Here the strain along [001] under uniaxial stress is varied until the minimum direct gap of SnO2 (rutile) comes to 0.760 eV, allowing 0.010 eV either way. Each run is a PBEsol+D3(BJ) calculation in Quantum ESPRESSO. Before these calculations, the structures had been relaxed with a different method, PBEsol. Runs can be set up at -2, -1, 0, +1 and +2 %, but not at any setting other than these.

The first run, at +1 %, gives 0.822 eV.
The value is above the target. With only one point the direction is unknown, so I tried +2 % next, which gives 0.755 eV.
That falls within the tolerance around the target, which ends the search.